The search covers 11 crystals of three elements and seeks an effective hole mass of 0.29 mₑ, within 0.05 mₑ, using LDA in Quantum ESPRESSO 7.5 for one candidate after another.

Earlier calculations give the minimum direct gap of each candidate, as the following table lists.

| candidate | structure | minimum direct gap (eV) |
|---|---|---|
| Al3AsP2 | P3m1 | 2.352 |
| HfTiC2 | P6_3mc | 0.519 |
| LiPN2 | I-42d | 4.421 |
| SrAu2Se4 | I4_1/a | 0.482 |
| KYSe2 | R-3m | 2.459 |
| Al5As3P2 | R3m | 2.123 |
| TiSi3O8 | R3m | 4.461 |
| Ca2IBr3 | P-6m2 | 3.040 |
| KLaO2 | R-3m | 3.602 |
| YAgSe2 | P3m1 | 1.450 |
| NaLiO | P6_3/mmc | 3.385 |

Earlier results for crystals of three elements show that those with a larger minimum direct gap mostly have a larger effective hole mass. This guides the choice of candidates. The first candidate is LiPN2. Its effective hole mass is 1.25 mₑ. Since the value lies above the target, the search picks Al3AsP2, whose minimum direct gap of 2.352 eV is smaller. It gives 0.30 mₑ. The search ends here, after two runs, with this crystal as the answer.